# A screen of crystals that contain zinc for a target minimum direct gap

We searched 13 crystals that contain zinc for a minimum direct gap of 1.85 eV (within 0.10 eV). The minimum direct gap of each candidate was computed in turn with LDA in FLEUR MaX-R8.1. The geometries used throughout were relaxed beforehand with PBEsol, a different method from the one used for the properties. Below, the candidates are listed together with their known mean atomic mass.

```
candidate              mean atomic mass (u)
TiZnO3 (R3c)                           32.2
Zn3TeSe2 (I-4m2)                       80.3
ZnHgS2 (R3m)                           82.5
LiZnSb (half-Heusler)                  64.7
ZnSiN2 (R-3m)                          30.4
Zn3Te2Se (Imm2)                        88.4
ZnAlInO4 (R3m)                         38.7
ZnSnBi2O6 (R3)                         69.8
Mg5ZnSe6 (P4/mmm)                      55.1
ZnPbO2 (P4/nmm)                        76.1
Zn4PbSe5 (R3m)                         86.4
Mg3ZnO4 (C2/m)                         25.3
CaZnO2 (I4_1/amd)                      34.4
```

Earlier results for crystals that contain zinc show that those with a higher mean atomic mass mostly have a smaller minimum direct gap, and we use this to guide the choice among them.

1. Calculating Zn3TeSe2 first, we find a minimum direct gap of 0.86 eV.
2. Being below the target, this calls for a candidate with a lower mean atomic mass. LiZnSb, at 64.7 u, gives 0.62 eV.
3. The rule of thumb fails for LiZnSb, whose result moved away from the target. The mean atomic mass is clearly not all that counts, but we keep going. To bring the result up, we pick a crystal with a lower mean atomic mass, namely CaZnO2 (34.4 u), and obtain 3.07 eV.
4. From a linear estimate based on the last two results, the target corresponds to a mean atomic mass near 49.5 u. The closest remaining candidate is Mg5ZnSe6 (55.1 u), which yields 0.83 eV.
5. Following a straight line through the previous two results, the target lies at a mean atomic mass of about 45.7 u. We therefore take ZnAlInO4, whose mean atomic mass of 38.7 u is closest among the rest, and obtain 1.86 eV.

This meets the target of 1.85 eV within the tolerance, so the search ends with this crystal.